## Finding the strain along [010] under uniaxial stress at which NiPdSn2 (Pmc2_1) attains a target transverse strain

At what strain along [010] under uniaxial stress does the transverse strain of NiPdSn2 (Pmc2_1) come to 0.521 %, within 0.100 %? Calculations with PET-OMat-S in UPET provide the answer. I could run the calculations only at the following settings: -3, -1.5, +1.5 and +3 %.

A first run at -3 % resulted in 1.087 %. It is known that a crystal that is stretched in one direction usually shrinks across it. Because the current value was too high, this pointed to +1.5 % as the next setting, and the run there gave -0.514 %. A linear estimate from the last two results puts the target near -1.4 %. I used the closest available setting, -1.5 %, which gave 0.528 %. This falls within the tolerance, and the search was complete.